Search over the share of Li replaced by Na for a specified volume per atom in LiF (rock salt)

Target: a volume per atom of 8.50 Å³ for LiF (rock salt), within 0.20 Å³. The setting varied is share of Li replaced by Na, and each run is carried out with PBEsol in VASP. Only the settings 0, 12.5, 62.5, 75 and 100 % are available for runs in this workflow.

The first run, at 100 %, gives 12.39 Å³. The first run used a setting at the end of the available range, and its result was too high. Only settings on one side therefore remain, and the next to try is 75 %, which gives 11.51 Å³. The step was not large enough. Going on to 62.5 % gives 10.95 Å³. The last two runs, joined by a straight line, point to about 8 %. Running at the nearest available setting, 12.5 %, gives 8.63 Å³. This lies within the tolerance, so the search ends.